Search over thickness of a hydrogen-capped film with (0001) faces for C (P6_3/mmc). Target band gap: 7.994 eV ± 0.070 eV. Method non-SCC DFTB+LJ, program DFTB+ 25.1. Only 4.1, 8.3, 12.4 and 16.5 Å are open for calculation.

The first calculation, at 4.1 Å, returns 9.121 eV. Starting at an end of the range gave a value that was too high. That leaves settings on one side only. The next run uses 8.3 Å and gives 8.268 eV. The last step helped but fell short. Going on to 12.4 Å gives 7.984 eV. That meets the target of 7.994 eV within tolerance. Search closed after three runs.